We seek the biaxial strain in the (001) plane that brings the mean nearest-neighbour distance of Na6AsPSe8 (P-4) to 2.565 Å, within 0.001 Å, using PBE calculations in VASP 6.6.1. Only the settings -1.5, -0.75, 0, +0.75 and +1.5 % are available for calculation.

Starting at 0 %: 2.571 Å. The value so far is too high. Since stretching a crystal usually moves its atoms apart, the next setting is -0.75 %, on the side this indicates. It gives 2.567 Å.

Continuing in the same direction, to -1.5 %: 2.564 Å. The result lies within the tolerance around the target 2.565 Å. The search stops after three runs.